The question addressed was at which share of P replaced by N the density of BP (zinc blende) attains 3.534 g/cm³, within 0.030 g/cm³. It was answered by PET-OMAD-S calculations performed with UPET 0.3.1. No runs can be carried out except at 0, 33.3, 66.7 and 100 %.

A first calculation was made at 0 %, yielding 3.008 g/cm³. A value below the target was obtained in the first run, which used a setting at one end of the range. The search is therefore continued on the one remaining side, with 66.7 %. The result is 3.318 g/cm³. The direction of the last step was correct, but a larger change was required. At 100 %, 3.518 g/cm³ was obtained. The target of 3.534 g/cm³ is thus met within the tolerance, and the search is ended after three runs.